## Strain along [001] under uniaxial stress and the transverse strain of HfTiO4 (P2/c)

The task is to find the strain along [001] under uniaxial stress that brings the transverse strain of HfTiO4 (P2/c) to 0.291 %. A deviation of up to 0.030 % is accepted. We use PBE in VASP. The calculations can be done at -1, -0.5, +0.5 and +1 % only.

First, a run at +0.5 %. It gives -0.138 %. A value that is too low calls for a change of setting. Since a crystal that is stretched in one direction usually shrinks across it, the change went toward -1 %. This gave 0.279 %. The run at -1 % gives 0.279 %, close enough to 0.291 %. In total, two runs were needed.